# Screening crystals that contain vanadium for a target elastic constant C11

The elastic constant C11 of 11 crystals that contain vanadium is to be calculated with MACE-MPA-0 in MACE 0.3.16, one candidate at a time, until one meets 157.7 GPa within 10.0 GPa.

Values of the formation energy from earlier calculations are available for all candidates and appear in the table that follows.

| candidate | structure | formation energy (eV/atom) |
|---|---|---|
| V8Au | I4/mmm | -0.019 |
| VCoRuSi6 | I4mm | -0.274 |
| VCr2AlSe6 | R3 | -0.636 |
| HfNbV2N4 | P4/mmm | -1.173 |
| TaVBe2B2 | P-6m2 | -0.579 |
| ZrHf2VN4 | P3m1 | -1.519 |
| Hf3VN4 | Pm-3m | -1.634 |
| ZrHfV2N4 | P4/mmm | -1.348 |
| VNiSi4 | R-3m | -0.236 |
| CsV2P2 | I4/mmm | -0.539 |
| VGaP | P-62m | -0.278 |

Previous results for crystals that contain vanadium suggest that their elastic constant C11 mostly falls as the formation energy rises, being lower where the formation energy is higher. This relation guided which candidates were tried. The first candidate is HfNbV2N4, whose elastic constant C11 comes out as 416.6 GPa. The result is above the target, so VGaP, with a higher formation energy of -0.278 eV/atom, is calculated next and gives 158.8 GPa. That places it within the tolerance, and the search concludes after two runs.